**Target lattice parameter a for Ta3AgW4 (Pm): search over the pressure**

For Ta3AgW4 (Pm), the pressure is to be found at which the lattice parameter a comes to 2.7295 Å, with a tolerance of 0.0030 Å. The runs are done with PET-OMat-S in UPET 0.3.1. Runs may be carried out at 0, 5, 10 and 15 GPa, and at no other settings.

A first run at 0 GPa gives 2.7683 Å.

It is known that pressure usually shortens the lattice parameters. With the current value too high, the search was therefore moved to 10 GPa, which gave 2.7295 Å.

The target of 2.7295 Å is reached within the tolerance. No further settings were tried.